### SiGe5 (P-3m1): finding the biaxial strain in the (0001) plane that gives the wanted density

We want the density of SiGe5 (P-3m1) to be 5.073 g/cm³, give or take 0.010 g/cm³. The setting we change is the biaxial strain in the (0001) plane. Each run is a PBEsol calculation in GPAW. Only a fixed set of settings can be run: -3, -2, -1 and 0 %.

We start at 0 %. The result is 4.829 g/cm³. The last value was too low. Since stretching a crystal usually lowers its density, the right move is toward -2 %. The result there is 4.985 g/cm³. The linear estimate from the last two runs is about -3.1 %. The nearest setting is -3 %. There we get 5.070 g/cm³. That falls within the tolerance. We are done after three runs.